We set out to find which biaxial strain in its plane gives NiSe (single layer) a density of states near the Fermi level of 1.09 states/eV per atom, within 0.01 states/eV per atom, by calculating with PBEsol in GPAW. Any answer has to come from a short list, since runs are available at 0, +1, +2 and +4 % and nowhere in between.

The opening run is made at 0 % and returns 1.30 states/eV per atom. The search began at an extreme setting, and the result came out too high. That leaves settings on one side only. Trying +2 % next gives 1.18 states/eV per atom. A linear estimate from the last two runs points to roughly +3.5 %, so the next run is at +4 %, the nearest available, giving 1.09 states/eV per atom. The result is within the tolerance, so the search finishes after three runs.